A survey of crystals that contain oxygen in search of a wanted effective electron mass

The task is to pick, from 11 crystals that contain oxygen, a crystal with an effective electron mass of 0.54 mₑ within 0.02 mₑ. We calculate the effective electron mass with LDA in GPAW 26.7.0, one candidate at a time. These calculations start from structures previously relaxed with PBEsol.

Earlier calculations provide the band gap of each candidate, and we list these values here.

```
candidate      structure  band gap (eV)
Ba2HfTiO6           Amm2          2.720
Li4MgZnSiGeO8         Pm          3.754
GeO2                 R32          3.238
MgAgBO3         P6_3/mmc          0.501
NaBiO3               R-3          1.220
MgZn3Cd2O6            R3          0.616
MgTeO4              Cmcm          1.426
AlGaIn2O6             Cm          1.412
HfZnO3               R-3          3.936
SiGeSn2O8           Cmmm          1.169
BaZr2PbO6             Cm          3.372
```

Since earlier results for crystals that contain oxygen show that a larger band gap mostly goes with a larger effective electron mass, this trend serves as a guide in the search. The search opens with NaBiO3, whose effective electron mass is 0.34 mₑ. Since the result is too low, we move to MgTeO4, whose band gap of 1.426 eV is larger. Its result is 0.38 mₑ. The value lies below the target, so the next candidate should have a larger band gap. We choose Ba2HfTiO6 (2.720 eV) and obtain 2.19 mₑ. A search of this kind can end without a result, and this one did. The rule that steered the search, together with the values already obtained, places the wanted band gap between 1.426 eV and 2.720 eV. None of the remaining candidates lies in that interval, and the closest result, 0.38 mₑ, belonged to MgTeO4.